Here the task is to tune the thickness of a film with (11-20) faces until the mean nearest-neighbour distance of Ti (hcp) is 2.751 Å, within 0.002 Å. The runs are done with PBE in VASP 6.6.1. In this exercise, calculations are limited to 5.9, 7.3, 8.8 and 10.3 Å.

The calculation at 5.9 Å comes out at 2.733 Å.

With 8.8 Å, the next run gives 2.761 Å. This is the only direction left, because the first run used the last setting at one end of the range and its value was too low.

Since the results at 5.9 Å and 8.8 Å bracket the target, we try 7.3 Å, which lies between them, and get 2.750 Å.

That meets the target of 2.751 Å within the tolerance, and the search ends.